The question addressed here is at which strain along [001] under uniaxial stress the volume per atom of WO3 (ReO3 type) reaches 14.53 Å³, within 0.02 Å³, and calculations with MACE 0.3.16 at the MACE-MPA-0 level are used to answer it. Calculations are available only at -2, -1, 0, +1 and +2 %, so the answer has to be drawn from these settings.

The first run, at 0 %, gives 14.39 Å³.
The result so far was too low, and since stretching a crystal usually gives it more volume, the next run used +1 %, which gave 14.52 Å³.
The result is therefore close enough to the target, and the search concluded after two runs.